## Search over pressure for a target density of Hf (hcp)

This section finds the pressure giving Hf (hcp) a density of 13.50 g/cm³, within 0.02 g/cm³, using r2SCAN calculations in the unnamed plane-wave code. The data set contains runs at 0, 1, 2 and 4 GPa and at no other settings.

A first calculation at 0 GPa gives 13.26 g/cm³. Value so far: too low. Physically, pressure raises the density. The search therefore moves to 1 GPa, with the result 13.38 g/cm³.

From the last two points, a straight line predicts the target at about 2.0 GPa. Running at 2 GPa, the nearest available value, gives 13.50 g/cm³. That lies within the tolerance, so no further runs are made.